Which of 12 crystals of space group Cm has a minimum direct gap of 2.35 eV, to within 0.10 eV? The minimum direct gap is obtained candidate by candidate from optB86b-vdW calculations in VASP 6.6.1. The geometries used here come from an earlier relaxation with r2SCAN. The candidates and their previously known mean atomic mass are as follows.

| candidate | mean atomic mass (u) |
|---|---|
| Ge2SnSe3 | 83.48 |
| ScGa3O6 | 35.01 |
| Ge2SnS3 | 60.02 |
| Al3Ga5As8 | 64.31 |
| Si5SnC6 | 27.60 |
| Zn2CdHgTe4 | 119.27 |
| B6AsN5 | 17.48 |
| Ge2PbTe2Se | 114.44 |
| BaSrTi2O6 | 41.67 |
| ScIn3O6 | 48.54 |
| ScAl3O6 | 22.19 |
| Ge2SnTe3 | 107.80 |

In earlier work on crystals of space group Cm, crystals with a higher mean atomic mass were mostly found to have a smaller minimum direct gap. The search uses this tendency to select candidates.

The first candidate is ScGa3O6, with a minimum direct gap of 2.85 eV. As the result exceeds the target, the next candidate has a higher mean atomic mass. This is ScIn3O6, at 48.54 u, which gives 2.01 eV. A straight line through the last two results places the target at a mean atomic mass of about 43.06 u. Of the remaining candidates, BaSrTi2O6 comes closest (41.67 u) and gives 2.29 eV. This crystal thus meets the target of 2.35 eV within the tolerance and ends the search after three runs.